The aim here is to find the share of V replaced by Nb at which the bulk modulus of V (bcc) equals 197.04 GPa to within 0.70 GPa. The calculations use PBEsol as implemented in VASP. Calculations are available only at 0, 25, 50, 75 and 100 %.

Beginning at 75 %, the calculation returns 183.35 GPa. Since the result is too low and its dependence on the setting is not yet known, a second run follows at 25 %. It yields 189.29 GPa.

The direction was right, but the step fell short, so the search proceeds to 0 %. The result is 196.66 GPa. The result is close enough to 197.04 GPa to lie within the tolerance, so the search stops here.